## Pressure required for a target effective hole mass in Na2GeO3 (Cmc2_1)

For Na2GeO3 (Cmc2_1), the pressure giving an effective hole mass of 1.05 mₑ, within 0.09 mₑ, was sought. The runs used LDA in CP2K. Runs were available for 0, 5, 10, 15 and 20 GPa, and only for these.

The first run, at 0 GPa, gave 2.93 mₑ. With the first run at the end of the range and its value too high, only one direction was left to search. The run at 5 GPa followed and returned 2.75 mₑ.

The last step went the right way but not far enough, so 15 GPa, further on, was run next. It gave 2.62 mₑ. The direction was right but the target was not yet reached, so a run at 20 GPa followed, giving 1.05 mₑ. This lay close enough to 1.05 mₑ, and the search was ended after four runs.

The runs described above are listed below in the order in which they were carried out.

```
pressure (GPa),hole mass (mₑ)
0,2.93
5,2.75
15,2.62
20,1.05
```